Finding the strain along [001] under uniaxial stress that gives W2SeS3 (Pmm2) a chosen volume per atom

Our target is a volume per atom of 17.34 Å³ for W2SeS3 (Pmm2), with a tolerance of 0.02 Å³. The setting we vary is the strain along [001] under uniaxial stress, and each run uses GFN1-xTB in tblite. In this workflow the setting can take the values -1, 0, +1 and +2 % and nothing in between.

We start at 0 % and obtain 17.46 Å³. The current value is too high. Since stretching a crystal usually gives it more volume, the next setting has to lie on the side that corrects this, which is -1 %. It gives 17.34 Å³. This meets the target within the tolerance, and the search is complete after two runs.